To see where the volume per atom of MnTe (NiAs type) comes to 21.012 Å³ within 0.050 Å³, I varied the biaxial strain in the (0001) plane and calculated each case with LDA in CP2K. The settings available to me are -2, -1, 0, +1 and +2 %, and nothing in between.

I started at 0 % and got 21.521 Å³.

The last result was too high, and since stretching a crystal usually gives it more volume, -2 % was the sensible next setting. That run gave 21.046 Å³. Close enough to the target, so I stopped here.